Finding a target shear modulus among crystals that contain indium

The goal is a crystal with a shear modulus of 73 GPa. A deviation of up to 4 GPa is accepted. There are 12 crystals that contain indium to choose from. We calculate them one by one with PET-MAD-S 1.6 in UPET 0.3.1.

The formation energy of each candidate is known from earlier calculations. The values are listed below.

| candidate | structure | formation energy (eV/atom) |
|---|---|---|
| Ga2In2SbAsP2 | P3m1 | -0.292 |
| Sc6InN7 | Immm | -1.895 |
| GaInAu2S6 | P1 | -0.374 |
| Ga5InSb6 | P3m1 | -0.225 |
| Sc3Ga2InN6 | C2 | -1.121 |
| Ga4InAs4N | R3m | -0.335 |
| Al4In4SbAs3P4 | R3m | -0.457 |
| Al2Ga3In2BP8 | Pm | -0.413 |
| Al5Ga2InSb2As6 | Pm | -0.439 |
| ScAl2In3N6 | P31m | -0.859 |
| AlIn2AsP2 | Cm | -0.471 |
| In2AuSn2Sb | R3m | -0.024 |

Earlier results for crystals that contain indium show that those with a higher formation energy mostly have a lower shear modulus. This guides the choice of candidate.

1. We start with In2AuSn2Sb. The calculated shear modulus is 14 GPa.
2. This lies below the target. We therefore try ScAl2In3N6, whose formation energy is lower, at -0.859 eV/atom. Its result is 72 GPa.

This is the crystal that was looked for. The search took two runs.